Adjusting the biaxial strain in the (11-20) plane until Al2O3 (R-3c) has the required volume per atom

The question is which biaxial strain in the (11-20) plane gives Al2O3 (R-3c) a volume per atom of 8.464 Å³, to within 0.010 Å³. I answered it with PBEsol calculations in the unnamed code. Runs are only available at -0.75, 0, +0.75 and +1.5 %.

A first run at 0 % gives 8.562 Å³. So far the result is too high. Because stretching a crystal usually gives it more volume, the setting moves to −0.75 %, which gives 8.471 Å³. That is close enough, so the search stops after two runs.